For TaSnS4 (single layer), I look for the biaxial strain in its plane at which the mean nearest-neighbour distance comes to 2.486 Å, within 0.001 Å, using PBEsol in VASP 6.6.1. I can run the calculations at 0, +1, +2 and +3 % and at no other settings.

I start at +1 % and get 2.482 Å. At this point the result is too low, and stretching a crystal usually moves its atoms apart. That points to +3 %, and the run there gives 2.490 Å.

A straight line through the last two runs reaches the target at about +2.0 %. The nearest setting available is +2 %, and it gives 2.486 Å. This meets the target 2.486 Å within the tolerance, so no further runs are needed.